Search over pressure for a wanted mean nearest-neighbour distance of SnPbAs2 (R3m)

At which pressure does the mean nearest-neighbour distance of SnPbAs2 (R3m) come to 2.643 Å, within 0.002 Å? Calculations with LDA, run in SIESTA, are used to settle this. Runs are possible only at the following settings: 0, 1, 2 and 4 GPa.

Starting at 0 GPa, the workflow obtains 2.653 Å. The latest result is too high. The next setting is taken from the side indicated by the fact that pressure usually brings the atoms closer together, so the search proceeds to 1 GPa, where the value is 2.642 Å. The value is close enough to the target, and the workflow ends the search at this point.